# Finding the pressure that gives W3MoTe8 (Pm) a wanted change in volume per atom

We want the change in volume per atom of W3MoTe8 (Pm) to be -2.84 %, within 0.10 %, and vary the pressure to get there. The calculations use PBE+D3(BJ) in VASP. The available settings are 0.5, 1, 1.5 and 2 GPa. Runs at other values are not possible.

Run 1 is at 2 GPa. It gives -3.63 %.

First run: extreme setting, value too low. Only the settings on one side remain, so 1.5 GPa comes next. Result: -2.82 %.

With this, the target -2.84 % is met within the tolerance. The search is complete.

Exactly -2.84 % would correspond to about 1.512 GPa, interpolated between the runs.